## Finding the strain along [0001] under uniaxial stress that gives BaTiO3 (R3m) the wanted band gap

Using TPSS in VASP, I search for the strain along [0001] under uniaxial stress at which the band gap of BaTiO3 (R3m) equals 2.441 eV, within 0.020 eV. Before these calculations, I relaxed the crystal structures with PBEsol. The settings at which I am able to carry out runs are -3, -1.5, 0, +1.5 and +3 %.

I start with a run at 0 % and obtain 2.318 eV. Since the result lies below the target and one run says nothing about the direction, I add a run at −1.5 %, which gives 2.213 eV. A linear estimate based on the last two runs gives about +1.8 %. Since +1.5 % is the nearest setting available, I run it and find 2.431 eV. This is within the tolerance, so the search ends here.

I collect every run described above in the following table, in the order in which they were made.

| strain (%) | band gap (eV) |
|---|---|
| 0 | 2.318 |
| −1.5 | 2.213 |
| 1.5 | 2.431 |